**Crystals that contain zinc screened for a given band gap**

The task was to find which of 17 crystals that contain zinc had a band gap of 2.01 eV, within 0.08 eV. The band gap was calculated with LDA in Quantum ESPRESSO 7.5 for one candidate at a time. The geometries came from an earlier relaxation with r2SCAN. For all candidates, the mean atomic mass was available in advance, as listed in the following table.

\begin{tabular}{lr}
\hline
candidate & mean atomic mass (u) \\
\hline
Zn6Te5S (P31m) & 88.5 \\
ZnCu2GeSe2S2 (Fmm2) & 60.9 \\
MgZn3O4 (Pmc2\_1) & 35.6 \\
Zn2InN (R-3m) & 64.9 \\
CdZnS2 (P3m1) & 60.5 \\
MgZn2CdSi2O8 (C2) & 32.3 \\
Zn2SeS (I-42d) & 60.4 \\
Mg2Zn2SeS3 (Pmm2) & 44.3 \\
ZnSe (P6\_3mc) & 72.2 \\
ZnAu2GeSe2S2 (Fmm2) & 94.3 \\
Zn4CdSeS4 (Cm) & 58.1 \\
ZnSnAs2 (P-4m2) & 83.5 \\
ZnCd2HgS4 (P1) & 77.4 \\
SrZn2Sb2 (P-3m1) & 92.4 \\
Zn2HgSe2S (Imm2) & 86.9 \\
ZnCdO2 (R3m) & 52.4 \\
Zn2SiGeSb4 (Pc) & 89.8 \\
\hline
\end{tabular}

The choice of the next candidate followed earlier results for crystals that contain zinc, in which a higher mean atomic mass was mostly accompanied by a smaller band gap.

The first candidate was Zn4CdSeS4, whose band gap came out at 1.32 eV.

Since the value was too low, the next candidate had a lower mean atomic mass. This was Mg2Zn2SeS3, with a mean atomic mass of 44.3 u, and it gave 1.97 eV.

This was the crystal in question, found after two runs.